The aim is to find, among 9 crystals that contain indium, a crystal whose volume per atom equals 31.7 Å³ to within 0.8 Å³. Candidates are evaluated successively by PBE calculations with CP2K. The table below lists the previously known mean atomic mass of each candidate.

| candidate | mean atomic mass (u) |
|---|---|
| Na2InAuP2 (P-4m2) | 69.95 |
| CsInTeSe (Pmm2) | 113.58 |
| Al2GaInO6 (Cm) | 33.45 |
| GaInTe3 (R32) | 113.47 |
| AlGa2InO6 (Cm) | 37.72 |
| ScInO3 (R3c) | 41.55 |
| InCo2CuO4 (C2/m) | 45.03 |
| AlInS3 (R3c) | 47.60 |
| GaIn4SbAs4 (I-4m2) | 95.05 |

Earlier results for crystals that contain indium show that those with a higher mean atomic mass mostly also have a larger volume per atom. This tendency guides the choice of candidates.

Calculation of the volume per atom of InCo2CuO4, the first candidate, gives 11.2 Å³. The result being too low, the search proceeds to GaIn4SbAs4, whose mean atomic mass of 95.05 u is higher. It returns 30.0 Å³. This result is too low, so a crystal with a higher mean atomic mass is chosen next: GaInTe3, with a mean atomic mass of 113.47 u. It gives 31.6 Å³. Accordingly, this is the crystal in question, and the search ends here.